**Search among crystals that contain chlorine for a target bulk modulus**

Among 12 crystals that contain chlorine, which one has a bulk modulus of 47.4 GPa, within 2.0 GPa? PET-OMAD-S calculations in UPET 0.3.1 are run for one candidate at a time. The table below gives the volume per atom of every candidate. These values come from earlier calculations.

\begin{tabular}{lr}
\hline
candidate & volume per atom (Å³) \\
\hline
Li3AgCl4 (Pm-3m) & 18.0 \\
LiPdClO6 (P312) & 10.5 \\
K2HCl (P4/mmm) & 27.9 \\
CsRb2Cl3 (P-3m1) & 30.9 \\
Sc3Ge2Cl (P-3m1) & 20.2 \\
Rb6BrCl5 (Cmmm) & 30.1 \\
K3BrCl2 (I4/mmm) & 32.1 \\
Rb4ICl3 (Pm-3m) & 39.2 \\
ZnCdAsCl (R3m) & 25.5 \\
Ba3In2Cl2O5 (I4/mmm) & 18.6 \\
Cs2Cd2Br5Cl (I4/mmm) & 32.2 \\
LiCuCl2 (Pmn2\_1) & 19.2 \\
\hline
\end{tabular}

For crystals that contain chlorine, earlier results indicate that the bulk modulus is mostly lower where the volume per atom is larger. The search uses this to decide which candidate to try.

ZnCdAsCl is calculated first. It gives 29.3 GPa. Too low. Next is a crystal with a smaller volume per atom, Ba3In2Cl2O5 at 18.6 Å³. Result: 70.5 GPa. By a straight line through the two latest results, the target lies near a volume per atom of 22.5 Å³. Sc3Ge2Cl is closest among the rest, at 20.2 Å³, and gives 48.2 GPa. This is the one that was looked for, with the target of 47.4 GPa met.